To find the biaxial strain in the (100) plane at which FeMoAs2 (Pmn2_1) has a density of 8.40 g/cm³ within 0.01 g/cm³, runs at several settings are calculated with PBE in the unnamed code. Calculations are available only at -4.5, -3, -1.5 and 0 %.

Starting at 0 %, the result is 8.12 g/cm³. The value found up to this point is too low. Stretching a crystal usually lowers its density, so the search moves to -3 %, where the result is 8.35 g/cm³. Going further in the same direction, the next run is at -4.5 %, which gives 8.40 g/cm³. The result is within the tolerance, and with that the search is complete after three runs.